It was to be determined at which biaxial strain in the (001) plane the volume per atom of SiGe6Sn (Cm) comes to 24.525 Å³ within 0.090 Å³. Calculations were performed with UPET 0.3.1 at the PET-OMAD-S level. The accessible settings are restricted to -3, -1.5, 0, +1.5 and +3 %, and no runs are possible at any other value.

Initially, 0 % was used, and 23.797 Å³ was obtained.

So far the result is too low. It is known that stretching a crystal usually gives it more volume. Accordingly, +3 % is chosen as the next setting, and 24.683 Å³ is obtained.

The runs at 0 % and +3 % lie on either side of the target. Accordingly, +1.5 % was tried next, yielding 24.244 Å³.

Between +1.5 % and +3 %, which are neighbours among the available settings, the target of 24.525 Å³ is passed, but neither of their results falls within the tolerance. The result closest to the target is that of +3 %, with 24.683 Å³. By a straight line between the two results, the target would be reached at about +2.5 %.